This search looks for the pressure that gives Li4MgZnSiGeO8 (Pm) a minimum direct gap of 3.96 eV, within 0.02 eV. All runs use PBEsol in SIESTA 5.4.2. The available settings are 0, 1.5, 3, 4.5 and 6 GPa, and no others can be run.

The first run, at 0 GPa, gives 3.80 eV. With the first run at one end of the range and its value too low, the remaining choices all lie on one side. Running 1.5 GPa gives 3.89 eV.

A linear estimate from the last two runs gives about 2.7 GPa. The nearest setting we can use is 3 GPa, and it gives 3.97 eV. That lands within the tolerance, so we are done after three runs.

For reference, this is the full list of runs, oldest first:

| pressure (GPa) | minimum direct gap (eV) |
|---|---|
| 0 | 3.80 |
| 1.5 | 3.89 |
| 3 | 3.97 |